We seek the biaxial strain in the (001) plane at which MnS (rock salt) has a net spin moment per atom of 2.205 μB (tolerance 0.007 μB). The net spin moment per atom is calculated with PBE, using GPAW. The available settings are -2.4, -1.2, 0, +1.2 and +2.4 %. Runs cannot be performed anywhere else.

Run 1 at 0 %: 2.278 μB. Too high, but the direction cannot be judged from one point. A second run at +1.2 % gives 2.314 μB. A linear estimate from the last two runs puts the target near -2.4 %. We take the closest setting, -2.4 %, and obtain 2.208 μB. That lies within the tolerance, and the search is complete after three runs.

All the runs mentioned so far are given in the table below, in the order of calculation.

```
strain (%)  net moment per atom (μB)
0                              2.278
1.2                            2.314
-2.4                           2.208
```